For CuIrF8 (Imm2), the volume per atom depends on the strain along [100] under uniaxial stress. This search finds the strain along [100] under uniaxial stress that gives a volume per atom of 13.397 Å³, within 0.006 Å³. The calculations are done with PET-OMat-S+D3(BJ) in UPET 0.3.1. Runs are possible only at the following settings: -2.25, -1.5, -0.75 and 0 %.

The first run is at 0 %. It gives 13.493 Å³. The value so far is too high. Since stretching a crystal usually gives it more volume, the next setting is taken from the side this points to. That setting is −0.75 %. It gives 13.444 Å³. The last two results define a straight line. This line meets the target at about −1.47 %. The next run uses the nearest setting, −1.5 %, and gives 13.396 Å³. This value lies within the tolerance. The search is complete after three runs.

The following table summarizes every run. Rows follow the order in which the runs were made.

```
strain (%)  volume per atom (Å³)
0                         13.493
−0.75                     13.444
−1.5                      13.396
```